Which of these 10 crystals that contain oxygen has a minimum direct gap of 5.062 eV, within 0.070 eV? We find out by calculating minimum direct gap for one candidate after another with PBE0@PBE in GPAW. The atomic positions and cells were relaxed with PBEsol first. For guidance, this is the known mean atomic mass of each candidate:

| candidate | mean atomic mass (u) |
|---|---|
| HfSi2GeO8 (P3m1) | 36.27 |
| Sr2MgB2O6 (C2/m) | 28.83 |
| Na2MoSnO6 (R-3) | 35.66 |
| Li4YTaO6 (C2) | 32.80 |
| SrHfAl2O6 (P4/mmm) | 41.61 |
| AlBiO3 (R3c) | 56.79 |
| HfSO (P2_13) | 75.52 |
| Ca2AlSbO6 (Fm-3m) | 32.49 |
| NaCNO (R3m) | 16.25 |
| KNbO2 (P6_3/mmc) | 41.00 |

In crystals that contain oxygen, the trend from earlier results is that the minimum direct gap is mostly smaller where the mean atomic mass is higher. We'll let that guide the choice.

We start with HfSi2GeO8, and its minimum direct gap comes out at 6.683 eV. Since the result is above the target, we pick AlBiO3 with its higher mean atomic mass of 56.79 u. That gives 4.997 eV. That does it: AlBiO3 gives 4.997 eV, which meets the target of 5.062 eV after two runs.